# Locating the biaxial strain in the (100) plane at which Fe2BiSbO6 (Cm) attains a given mean nearest-neighbour distance

At what biaxial strain in the (100) plane does the mean nearest-neighbour distance of Fe2BiSbO6 (Cm) reach 1.9676 Å, within 0.0006 Å? We answer this with PBE calculations in VASP. Runs are limited to -2, -1, 0, +1 and +2 %, and no intermediate settings are available.

Starting at 0 %, we obtain 1.9635 Å.

Physically, stretching a crystal usually moves its atoms apart. As the value so far is too low, the next run was made with +2 %, which yields 1.9689 Å.

The target is bracketed by the runs at 0 % and +2 %. A calculation at +1 %, in between, yields 1.9660 Å.

No setting meets the tolerance. The target of 1.9676 Å lies between the results for the neighbouring settings +1 % and +2 %, but neither is close enough. The closer of the two is +2 %, with 1.9689 Å, and a straight line between the two results reaches the target at about +1.6 %.